We screen 12 crystals that contain cobalt for a transverse speed of sound of 2.48 km/s, with a tolerance of 0.05 km/s. Each calculation uses PET-OMat-S in UPET 0.3.1 and treats a single candidate.

For guidance, the known mean atomic mass of each candidate appears below.

<table>
<tr><th>candidate</th><th>structure</th><th>mean atomic mass (u)</th></tr>
<tr><td>CoSi2</td><td>I4/mmm</td><td>38.4</td></tr>
<tr><td>FeCoPtMo</td><td>P4/mmm</td><td>101.5</td></tr>
<tr><td>TaCo5</td><td>C2/m</td><td>79.3</td></tr>
<tr><td>MgCoO2</td><td>R3m</td><td>28.8</td></tr>
<tr><td>CoNiSi2Ge2</td><td>R3m</td><td>53.2</td></tr>
<tr><td>TiCo4Ir2W</td><td>Amm2</td><td>106.5</td></tr>
<tr><td>MgAl4CoO8</td><td>F-43m</td><td>22.8</td></tr>
<tr><td>Co2Mo</td><td>cubic Laves</td><td>71.3</td></tr>
<tr><td>CoW4P</td><td>P4/mcc</td><td>137.5</td></tr>
<tr><td>V6CoRh</td><td>Pm-3</td><td>58.4</td></tr>
<tr><td>Co3Cu</td><td>R-3m</td><td>60.1</td></tr>
<tr><td>Co3NiSi2</td><td>P2_1/m</td><td>48.6</td></tr>
</table>

The choice of candidates follows a trend in earlier results for crystals that contain cobalt. There, a higher mean atomic mass mostly comes with a lower transverse speed of sound.

The first candidate is CoSi2. Its transverse speed of sound comes out as 2.93 km/s. The result is too high. We therefore pick a crystal with a higher mean atomic mass: V6CoRh, at 58.4 u. It gives 3.56 km/s. The result for V6CoRh moved away from the target, against the rule of thumb. The mean atomic mass is therefore not the only factor. The search continues. Since the value is above the target, we try TiCo4Ir2W, with a higher mean atomic mass of 106.5 u. This gives 3.09 km/s. The value lies above the target, so we move to a higher mean atomic mass. CoW4P has 137.5 u and gives 2.48 km/s. With this result inside the tolerance, the search identifies this crystal and stops.